We look among 11 crystals of three elements for one with a band gap of 3.8 eV, within 0.3 eV. Each candidate is calculated separately with PBE+D4 in the unnamed code. The table lists the mean atomic mass of the candidates, which is known in advance.

| candidate | mean atomic mass (u) |
|---|---|
| Lu2AlSb2 (Immm) | 124.09 |
| LiGaO2 (R-3m) | 27.17 |
| BaZrO3 (cubic perovskite) | 55.31 |
| BaSnO3 (cubic perovskite) | 60.81 |
| RbZnF3 (cubic perovskite) | 41.57 |
| CuInS2 (chalcopyrite) | 60.62 |
| CsPbI3 (cubic perovskite) | 144.16 |
| ZrSiO4 (I4_1/amd) | 30.55 |
| KMgF3 (cubic perovskite) | 24.08 |
| BeSO4 (I-4) | 17.51 |
| ZnSnP2 (I-42d) | 61.51 |

Among crystals of three elements, a higher mean atomic mass has so far mostly gone with a smaller band gap. This guides the choice of the next candidate.

For KMgF3, the first crystal we calculate, the band gap is 7.1 eV. The value exceeds the target, so ZnSnP2, with a higher mean atomic mass of 61.51 u, comes next and gives 0.9 eV. From the last two results, a linear estimate gives a mean atomic mass of about 44.00 u. Among the crystals not yet calculated, RbZnF3 is closest with 41.57 u. Its result is 3.8 eV. That makes it the crystal we set out to find.